Which biaxial strain in the (001) plane gives ZnCd3O4 (P-43m) an in-plane stress of -0.24 GPa, to within 0.05 GPa? We find out by calculating with PBE in GPAW. Here the calculations cover -1, -0.5, +0.5 and +1 % and no other settings.

We start at -1 % and get -0.58 GPa. Right now we are too low. Here the physics helps: more stretching needs more tensile stress. That points us to -0.5 %, which gives -0.27 GPa. That is within the tolerance, so we stop here after two runs.